Target minimum direct gap among crystals of space group Cmcm

Search over 9 crystals of space group Cmcm for a minimum direct gap of 1.5 eV within 0.1 eV. Method: PBEsol in Quantum ESPRESSO, one candidate per run. Mean nearest-neighbour distance for each candidate, from earlier calculations:

\begin{tabular}{lr}
\hline
candidate & mean nearest-neighbour distance (Å) \\
\hline
NaAuO2 & 2.0912 \\
Li2TeO4 & 1.8855 \\
K2TeOF4 & 2.1825 \\
NaH2IO2 & 1.9138 \\
TlCl & 2.9436 \\
Y3TaO7 & 2.0851 \\
InBr & 2.9895 \\
MgSO4 & 1.5710 \\
CdBiClO2 & 2.4318 \\
\hline
\end{tabular}

Guide: for crystals of space group Cmcm, earlier results show a smaller minimum direct gap mostly where the mean nearest-neighbour distance is larger.

First: NaH2IO2, giving 2.5 eV. Too high, hence NaAuO2, with mean nearest-neighbour distance 2.0912 Å, which is larger. It gives 1.6 eV. This is the crystal sought. The search took two runs.